This search aimed to find, among 12 crystals that contain bismuth, one whose maximum zone-centre phonon frequency without LO shift came within 20.0 cm⁻¹ of 241.9 cm⁻¹. Each candidate was calculated in turn with r2SCAN using the unnamed plane-wave code.

For each candidate, the volume per atom from earlier calculations is collected in the table below.

```
candidate    structure  volume per atom (Å³)
MgGeBi2          I-42d                  34.4
SrBiSbO6          P312                  15.3
AlGa3Bi2As2         Cm                  27.1
BiVO4         I4_1/amd                  14.3
Ga3BiP2           P3m1                  23.8
ScAl2BiO6        I-42m                  10.0
CuBiS2           I-42d                  24.2
GaIn5BiP5         Pmm2                  26.6
NaBiO2            C2/c                  15.5
NaZr2BiO6           R3                  13.7
Cs2AgBiCl6       Fm-3m                  31.6
K2TaBiO6        P4/mmm                  13.6
```

In selecting candidates, I relied on the trend found earlier for crystals that contain bismuth: those with a larger volume per atom mostly showed a lower maximum zone-centre phonon frequency without LO shift. For the first candidate, SrBiSbO6, the calculation gave a maximum zone-centre phonon frequency without LO shift of 642.8 cm⁻¹. The result was too high. A candidate with a larger volume per atom was therefore chosen, GaIn5BiP5 at 26.6 Å³, and it gave 330.4 cm⁻¹. A straight line through the last two results placed the target at a volume per atom of about 29.8 Å³. Of the remaining candidates, Cs2AgBiCl6 came nearest, with 31.6 Å³, and gave 275.4 cm⁻¹. To bring the value down, the search moved to a larger volume per atom: MgGeBi2, with 34.4 Å³, gave 232.9 cm⁻¹. It was thus the crystal the search had aimed at, and no further candidates were examined.